We are given 14 crystals that contain sulfur and need one with an effective hole mass of 0.372 mₑ, to within 0.010 mₑ. Candidates are calculated one by one using PBEsol+D3(BJ) in GPAW. Before these calculations, all structures were relaxed with a different method, r2SCAN.

Earlier calculations give the following values of band gap for the candidates.

```
candidate,structure,band gap (eV)
Be3HgSe2S2,Pmm2,1.38
ZnCd5Se3S3,P3m1,0.57
Mg5Cd6HgTe6S6,P31m,0.38
BeCd5Se3S3,P3m1,0.64
MgCd5Se3S3,P3m1,0.80
ZnCd5SeS5,P31m,0.96
Cd5PbSe3S3,P3m1,0.83
Zn5HgS6,Pm,1.23
In2CdSe2S2,C2,1.12
ZnCdSeS,P3m1,0.68
Cu2B2SeS3,C2,1.67
MgCd5SeS5,P31m,1.22
Al2SeS2,Imm2,1.13
MgZn2CdS4,P3m1,1.53
```

Earlier results for crystals that contain sulfur show that those with a larger band gap mostly have a larger effective hole mass. This guides the choice of the next candidate. Starting with ZnCd5Se3S3, the calculation gives an effective hole mass of 0.217 mₑ. Too low, then. Next is ZnCd5SeS5, whose band gap of 0.96 eV is larger, and it yields 0.305 mₑ. From a linear estimate, the target corresponds to a band gap near 1.26 eV. The closest remaining crystal is Zn5HgS6, at 1.23 eV, and its result is 0.365 mₑ. Here we have found the crystal in question, and no further run is needed.